Which of 10 films with (100) faces reaches a work function of 4.3 eV within 0.1 eV? I address this with PBEsol calculations in GPAW, one candidate after another.

From earlier calculations, I have the following values of mean nearest-neighbour distance for the candidates.

\begin{tabular}{lrrr}
\hline
candidate & crystal structure & film & mean nearest-neighbour distance (Å) \\
\hline
Sr2Ca2SiGe(100) & Pmn2\_1 & 4.9 Å & 2.9329 \\
CoIrSi2(100) & P2\_1 & 9.1 Å & 2.3122 \\
Ta2NbW3(100) & – & 10 Å, Nb at the surface & 2.6941 \\
CoRuSi2(100) & P2\_1 & 4.6 Å & 2.3169 \\
CuW(100) & P4/nmm & 4.8 Å & 2.4764 \\
ZrAg(100) & P4/nmm & 3.4 Å & 2.8072 \\
YVAl6(100) & I4mm & 6.0 Å & 2.7311 \\
MoP2(100) & C2/m & 11.1 Å & 2.3958 \\
Si3GeC2(100) & I-4m2 & 9.8 Å & 1.9609 \\
CoIrGe2(100) & P2\_1 & 4.7 Å & 2.3935 \\
\hline
\end{tabular}

In earlier results for films with (100) faces, candidates with a larger mean nearest-neighbour distance mostly showed a smaller work function. I choose the next candidate accordingly.

For the first candidate, ZrAg(100), the calculation gives 3.6 eV.

With the result below the target, I move to CuW(100), whose mean nearest-neighbour distance of 2.4764 Å is smaller. The calculation gives 4.0 eV.

Drawing a straight line through the two most recent results, I place the target at a mean nearest-neighbour distance of about 2.2283 Å. Among those left, CoIrSi2(100) (2.3122 Å) lies nearest and gives 4.9 eV.

A linear estimate from the last two points gives a mean nearest-neighbour distance of about 2.4217 Å. I therefore calculate MoP2(100), with 2.3958 Å the closest remaining, and get 4.7 eV.

I stopped the search once no untried candidate remained with mean nearest-neighbour distance between 2.3958 Å and 2.4764 Å, the range implied by my results and by the search rule. In total I made four runs. The closest I came was CuW(100)'s 4.0 eV.